We are looking among 12 crystals of space group P3m1 for one with a minimum direct gap of 1.9 eV, give or take 0.1 eV. Each candidate is calculated separately with HSE06 in VASP 6.6.1. The crystal structures were relaxed beforehand with PBEsol, a different method from the one used here. We already have the mean atomic mass of each candidate, shown below.

| candidate | mean atomic mass (u) |
|---|---|
| TiSi2C3 | 23 |
| ScBN2 | 21 |
| MgCdNF | 42 |
| Mg2ZnCdO4 | 36 |
| MgCd2Hg3Se6 | 110 |
| Mg2SeS | 40 |
| CsTlSnF6 | 63 |
| MgCd2Te3 | 105 |
| ScGa2InN4 | 44 |
| Zn2Hg2Te2SeS | 112 |
| ZnCdSeS | 72 |
| Zn2HgTeS2 | 87 |

Among crystals of space group P3m1, a higher mean atomic mass has mostly gone with a smaller minimum direct gap in earlier results. That guides which candidate we try.

Starting with CsTlSnF6, we get 6.4 eV. That is too high, so the next pick has a higher mean atomic mass: Zn2Hg2Te2SeS, at 112 u. It gives 0.6 eV. Fit a straight line to the last two results and the target falls at a mean atomic mass of roughly 101 u. We take MgCd2Te3, with 105 u, and get 2.0 eV. So this crystal is the one we were looking for.